### Which of the crystals that contain gallium has the band gap we want

Which of 16 crystals that contain gallium has a band gap of 0.992 eV, within 0.090 eV? To find out, we run PBE+D3(BJ) calculations in GPAW, one candidate per run. One thing to keep in mind is that the structures were relaxed beforehand with a different method, PBE. Each candidate comes with a known mean atomic mass:

```
candidate          mean atomic mass (u)
GaAgO2 (P6_3/mmc)                 52.40
Ga2O3 (R-3c)                      37.49
AlGaInP3 (P3m1)                   50.74
AlGaAsN (R3m)                     46.41
GaSb2AsP2 (Cm)                    75.02
MgGa2O4 (R3m)                     32.54
AlGa2N3 (P3m1)                    34.74
Al2Ga5InN8 (Cm)                   39.34
GaIn3O6 (Cm)                      51.02
Al2GaP3 (Cm)                      36.10
Al3GaO6 (R-3)                     24.67
AlGaIn2As4 (Pm)                   78.25
GaIn2P3 (P3m1)                    65.38
AlGaAsN (P3m1)                    46.41
Al3GaIn2N6 (Cm)                   38.70
Ga3InSbN3 (Pmm2)                  60.97
```

Earlier results for crystals that contain gallium show that those with a higher mean atomic mass mostly have a smaller band gap, so we use that to choose. The search opens with Ga3InSbN3, with a band gap of 0.000 eV. This undershoots. The search turns to GaIn3O6, whose mean atomic mass is lower at 51.02 u. The result is 1.043 eV. That matches 0.992 eV, so the search ends here after two runs.